**Locating a prescribed formation energy within a set of crystals that contain zinc**

The search covers 11 crystals that contain zinc. The target is a formation energy of -0.429 eV/atom with a tolerance of 0.040 eV/atom, and each candidate is calculated singly with rev-vdW-DF2 in VASP. Previous calculations have determined the mean nearest-neighbour distance of all candidates. The table gives these results.

| candidate | structure | mean nearest-neighbour distance (Å) |
|---|---|---|
| ZnFeSe2 | P-4m2 | 2.4814 |
| ZnHgS2 | P-3m1 | 2.4404 |
| ZnFePBr | R3m | 2.4830 |
| ZnSnO2 | P-6m2 | 2.0453 |
| ZnGe2O3 | P4mm | 2.0413 |
| Zn2GeSe3 | P3m1 | 2.5033 |
| ZnSnSe2 | R3m | 2.5763 |
| Zn3CrTl2Se4 | P-4m2 | 2.7217 |
| ZnFeO2 | P4/mmm | 2.0113 |
| ZnPbO2 | R-3m | 2.1596 |
| ZnCl2 | CdI2 type | 2.4733 |

Earlier work on crystals that contain zinc links the mean nearest-neighbour distance to the formation energy. Where the mean nearest-neighbour distance is larger, the formation energy is mostly higher as well. This guides the selection.

1. The search starts with ZnCl2, which gives -1.239 eV/atom.
2. Since the result is too low, a candidate with a larger mean nearest-neighbour distance is chosen. Zn3CrTl2Se4 has a mean nearest-neighbour distance of 2.7217 Å and gives -0.248 eV/atom.
3. The result is above the target. Moving to a smaller mean nearest-neighbour distance leads to ZnSnSe2, whose mean nearest-neighbour distance is 2.5763 Å. The calculation gives -0.422 eV/atom.

This is the crystal that was looked for. No further candidate needs to be examined.